# Screening crystals of space group Cm for a target transverse speed of sound

The aim is to find, among 11 crystals of space group Cm, a crystal whose transverse speed of sound is 3.9 km/s, to within 0.1 km/s. Candidates are calculated one after the other using PET-OMat-S in UPET.

For each candidate, the mean nearest-neighbour distance is known from earlier calculations:

```
candidate,mean nearest-neighbour distance (Å)
Si10GeC,2.2157
Zr2HfTiN4,2.2225
BaSrCd4Si4,2.7923
Al5GaAs3P3,2.4107
Ni3Sn2Sb2,2.5964
Si4SnC5,1.9144
MgZnCd2Se4,2.5662
TaNb5CN2,2.1761
Ga6AsN5,2.0112
Al2Ga2PN3,1.9957
ZnIn2TeSe3,2.5721
```

Earlier results for crystals of space group Cm show that those with a larger mean nearest-neighbour distance mostly have a lower transverse speed of sound, which helps guide the choice.

Starting with Ni3Sn2Sb2, the calculation gives 2.2 km/s.

That is below the target. Next comes Zr2HfTiN4, with a smaller mean nearest-neighbour distance of 2.2225 Å, and it gives 4.0 km/s.

This crystal is within the tolerance, and the search is complete.